The target is a strain normal to the plane of -1.12 % for BaSrZrTiO6 (F-43m), with a tolerance of 0.10 %. We vary the biaxial strain in the (001) plane and compute each setting with r2SCAN in VASP. Runs are possible only at -2, -1, +1 and +2 %, and the search therefore stays within this set.

The first run, at -1 %, gives 0.61 %. So far the value is too high. We know that a crystal that is stretched in a plane usually gets thinner across it. The next run therefore uses +2 % and returns -1.10 %. The value falls within the tolerance. We stop the search.